For WMoSe4 (Pmmn), we look for the number of layers that brings the minimum direct gap to 1.23 eV, allowing a deviation of 0.02 eV, and we do so by running PBE+D3(BJ) calculations in the unnamed code. In answering this, we are restricted to the settings at which a run can be made, namely 1, 2, 3 and 5 layers.

Our first run is made at 5 layers and returns 1.14 eV. The first run was made at one end of the range of settings, and its value came out too low. Only settings on one side of it are left to try, so we turn next to 2 layers, which gives 1.32 eV. The results at 2 layers and 5 layers bracket the target. We therefore run at 3 layers, between the two, and obtain 1.22 eV. Since this is within the tolerance of the target, the search ends at this point.